Using PBE in VASP 6.6.1, I vary the share of Zn replaced by Mg until the band gap of ZnO (rock salt) is 1.44 eV to within 0.20 eV. I can only run the calculations at 0, 25, 50, 75 and 100 %.

Run 1 at 75 %: 2.12 eV. Too high. With a single point I cannot tell the direction, so I tried 25 % as well and got 0.99 eV. By a straight line through the last two results, the target lies at about 45 %. I ran the nearest setting, 50 %, and got 1.43 eV. 50 % gives 1.43 eV and meets the target of 1.44 eV. Total: three runs.

For the record, these are all the runs in the order they were made.

| share replaced (%) | band gap (eV) |
|---|---|
| 75 | 2.12 |
| 25 | 0.99 |
| 50 | 1.43 |